For Si5Ge6Pb (P3m1), we look for the pressure that gives a lattice parameter a of 3.9839 Å within 0.0010 Å. Each run is a calculation with HSE06 in the unnamed code. Each run must use one of the following settings: 0, 0.5, 1 and 1.5 GPa.

At 1.5 GPa, the calculation yields 3.9569 Å. Because the current value is too low and pressure usually shortens the lattice parameters, the setting is moved accordingly. The run at 0.5 GPa gives 3.9746 Å. The last two runs suggest, by a linear estimate, a setting of about -0.03 GPa. The closest one available is 0 GPa, and it yields 3.9839 Å. This agrees with the target of 3.9839 Å within the tolerance, which concludes the search after three runs.